Searching among crystals of space group R3m that contain sulfur for a chosen density of states near the Fermi level

Here 9 crystals of space group R3m that contain sulfur are screened for a density of states near the Fermi level of 0.26 states/eV per atom, within 0.01 states/eV per atom. The density of states near the Fermi level of each candidate is computed separately with PBEsol in Quantum ESPRESSO.

The candidates are listed below together with their volume per atom. Each value is taken from earlier calculations.

```
candidate  volume per atom (Å³)
LiNiSO                     11.0
NiS                        13.2
MnZnSeS                    17.3
MnAlSbS                    24.7
ZnHgTeS                    26.5
LiVSO                      11.0
AlCuSO                     12.3
MnHgSeS                    20.1
Hg2TeS                     30.0
```

Earlier results for crystals of space group R3m that contain sulfur point to a relation between volume per atom and density of states near the Fermi level. A larger volume per atom mostly comes with a lower density of states near the Fermi level. The search is guided by this relation. The search starts with NiS, which gives 0.46 states/eV per atom. Since the result lies above the target, a crystal with a larger volume per atom is taken next: MnHgSeS, at 20.1 Å³, which gives 0.42 states/eV per atom. Since the result is too high, ZnHgTeS is chosen next for its larger volume per atom of 26.5 Å³. It yields 0.06 states/eV per atom. Line through the last two results: volume per atom ≈ 22.9 Å³. Nearest candidate left is MnAlSbS at 24.7 Å³. It gives 0.19 states/eV per atom. The search closes here without a result. The rule that guided it, applied to the values obtained, calls for a volume per atom from 20.1 Å³ to 24.7 Å³. No untried candidate lies in that range. Of the crystals computed, MnAlSbS came closest, with 0.19 states/eV per atom.